The biaxial strain in the (100) plane at which the minimum direct gap of Al2In4SbAs5 (Cm) reaches 0.590 eV, within 0.010 eV, was sought by calculations at the r2SCAN level with GPAW. Runs are available at -2, -1, 0, +1 and +2 % only.

The search was started at -2 %. The result was 0.623 eV.
A value above the target was obtained in the first run, which used a setting at one end of the range. The search is therefore continued on the one remaining side, with 0 %. The result is 0.592 eV.
The target of 0.590 eV is thus met within the tolerance, and the search is ended after two runs.